The aim was to find the pressure for which the density of Ce2ZrCoO6 (Fm-3m) equals 7.07 g/cm³ to within 0.02 g/cm³. To this end, PBE calculations were run with the unnamed plane-wave code. Runs are available at 0, 3, 6, 9 and 12 GPa only.

A first calculation was made at 0 GPa, yielding 6.94 g/cm³. A value that is too low has been obtained up to this point. Since pressure raises the density, the setting 3 GPa is selected next, and the result is 7.07 g/cm³. The tolerance is met, and the search is concluded with two runs in total.